Target: a maximum zone-centre phonon frequency without LO shift of 652.57 cm⁻¹ for Mg3ZnO4 (Pm-3m), within 0.20 cm⁻¹. Variable: biaxial strain in the (001) plane. Method: rigid-ion Morse in LAMMPS 22 Jul 2025. The settings at which a run can be performed are -1, 0, +1 and +2 %, and no intermediate values are available.

At +1 %, the first calculation yields 653.32 cm⁻¹.

This is above the target. One run does not show which direction lowers the value, so a second run is made at −1 %. It gives 670.48 cm⁻¹.

The last step moved the value away from the target. The next run is at +2 %, on the other side, and gives 652.70 cm⁻¹.

The value is within the tolerance. The search ends.